## A crystal of required work function, sought among films that contain iodine

This entry seeks a crystal with a work function of 4.414 eV, within 0.070 eV, among 11 films that contain iodine. Each candidate is calculated in turn with PBE, using VASP. The following table gives, for each candidate, the mean nearest-neighbour distance as found in earlier calculations.

\begin{tabular}{lrrr}
\hline
candidate & crystal structure & film & mean nearest-neighbour distance (Å) \\
\hline
Sr3La3P2I10(001) & – & 9 Å, P at the surface & 3.077 \\
LiNiIO6(11-20) & P312 & 5.0 Å & 1.832 \\
ScCu2IN2(100) & I-4m2 & 8.1 Å & 2.136 \\
Sr3La3Se2I10(001) & – & 9 Å, Se at the surface & 3.154 \\
Sr3La3S2I10(001) & – & 9 Å, S at the surface & 3.106 \\
AgBiAsI(11-20) & P3m1 & 6.4 Å & 2.749 \\
Zn2As3I(001) & C2/c & 11.6 Å & 2.513 \\
Ni4As2ICl(11-20) & – & 8 Å, Cl at the surface & 2.339 \\
Ni2AsI(11-20) & – & 8 Å, I at the surface & 2.406 \\
Ni4As2IBr(11-20) & – & 8 Å, Br at the surface & 2.371 \\
Pd3Te4I2(10-10) & – & 11 Å, I at the surface & 2.692 \\
\hline
\end{tabular}

Within films that contain iodine, earlier work shows that a smaller work function is mostly found together with a larger mean nearest-neighbour distance, and candidates are chosen accordingly.

1. For Sr3La3Se2I10(001), the first candidate, the work function comes out at 3.483 eV.
2. The result falls short of the target. The next candidate is therefore AgBiAsI(11-20), whose mean nearest-neighbour distance is smaller at 2.749 Å, and it yields 4.750 eV.
3. With the result above the target, Sr3La3P2I10(001) follows, having a mean nearest-neighbour distance of 3.077 Å, which is larger. Its result is 4.289 eV.

The mean nearest-neighbour distance of the wanted crystal should lie between 2.749 Å and 3.077 Å, on the evidence of the results so far and the rule behind the search. No untried candidate is to be found there, so the search stopped after three runs. The nearest result was 4.289 eV, for Sr3La3P2I10(001).